Goal: among 8 crystals that contain tungsten, one with a density of states near the Fermi level of 0.216 states/eV per atom, within 0.010 states/eV per atom. Candidates run one by one with vdW-DF-cx in VASP. All structures had been relaxed with r2SCAN before these calculations.

The candidates, with mean atomic mass as already known:

```
candidate  structure  mean atomic mass (u)
W4C3            Cmmm                   110
AlWO4           Cmmm                    46
WP              Pnma                   107
AlRu2W       Heusler                   103
WMoSi3Ge        Amm2                    73
TaWMo           Amm2                   154
VWSi4           Cmmm                    58
W2Mo3           C2/m                   131
```

In earlier results for crystals that contain tungsten, the density of states near the Fermi level is mostly higher when the mean atomic mass is higher. This is used to pick candidates. First candidate: W4C3, density of states near the Fermi level 0.362 states/eV per atom. To bring the result down, AlRu2W was tried, having a lower mean atomic mass of 103 u. It gives 1.189 states/eV per atom. The result for AlRu2W goes the wrong way. Mean atomic mass does not decide everything. Search goes on. To bring the result down, AlWO4 was tried, having a lower mean atomic mass of 46 u. It gives 0.218 states/eV per atom. That meets the target. The search ends with this crystal after three runs.